# The electron affinity of films with (010) faces: a search for a target value

The task is to find a crystal with an electron affinity of 4.08 eV among 13 films with (010) faces. A result within 0.06 eV counts. We run PBEsol in Quantum ESPRESSO, one candidate at a time.

We already know the band gap of every candidate from earlier calculations. Here they are.

| candidate | crystal structure | film | band gap (eV) |
|---|---|---|---|
| AlGaInSb3(010) | Imm2 | 8.9 Å | 0.572 |
| Ge4TeSeS2(010) | Cm | 5.9 Å | 0.583 |
| Li5AlO4(010) | Pmmn | 12.8 Å | 3.331 |
| ZnBeTeS(010) | Cm | 7.7 Å | 2.264 |
| Al2GaInN4(010) | – | 12 Å, Ga at the surface | 1.323 |
| Al2GaP3(010) | – | 12 Å, P at the surface | 1.162 |
| YAl2GaN4(010) | C2/m | 6.1 Å | 1.029 |
| MgZn2Cd2Te5(010) | Imm2 | 6.7 Å | 1.476 |
| ZrSiN2F2(010) | Fdd2 | 7.4 Å | 2.718 |
| Li2ZnGeO4(010) | C2/m | 5.8 Å | 2.719 |
| ScIn2Cu3O6(010) | C2/m | 9.8 Å | 0.687 |
| Ga3InN4(010) | Cm | 6.5 Å | 1.249 |
| ZrTiO4(010) | P2/c | 11.0 Å | 2.776 |

For films with (010) faces, past results show a trend. When the band gap is larger, the electron affinity is mostly smaller. We let this guide the search.

The first candidate is ZrSiN2F2(010). Its electron affinity comes out at 3.24 eV. With the result below the target, the search moved to MgZn2Cd2Te5(010), whose band gap is smaller at 1.476 eV, and obtained 3.69 eV. Since the value is too low, a crystal with a smaller band gap is chosen next. This is YAl2GaN4(010), with 1.029 eV, and it gives 2.82 eV. The value for YAl2GaN4(010) went the wrong way. A rule of thumb is only a tendency. Clearly the band gap is not the whole story. We keep searching. To bring the value up, the next candidate has a smaller band gap: AlGaInSb3(010) (0.572 eV). The result is 4.07 eV. That is our crystal. In total we made four runs.